The question is which of 9 crystals of space group P4mm that contain nitrogen has an elastic constant C44 of 124 GPa, within 3 GPa. We calculate the elastic constant C44 with PBEsol in Quantum ESPRESSO 7.5, one candidate at a time.

The table below lists the formation energy for every candidate, taken from earlier calculations.

| candidate | formation energy (eV/atom) |
|---|---|
| SrTaNO2 | -2.487 |
| BaTaNO2 | -2.456 |
| CaTaNO2 | -2.432 |
| YSc2InN4 | -1.432 |
| ZrTi2TaN4 | -1.716 |
| ScAl2InN4 | -1.038 |
| ZrTi2NbN4 | -1.734 |
| CaNbNO2 | -2.326 |
| ZrHfTi2N4 | -1.913 |

The choice is guided by earlier results for crystals of space group P4mm that contain nitrogen, in which a higher formation energy mostly came with a higher elastic constant C44.

First we calculate CaTaNO2. The result is 60 GPa.

The value is below the target, so we move to ZrTi2TaN4, with its higher formation energy of -1.716 eV/atom. It gives 126 GPa.

Since the result is within the tolerance of the target value, this is the crystal we wanted.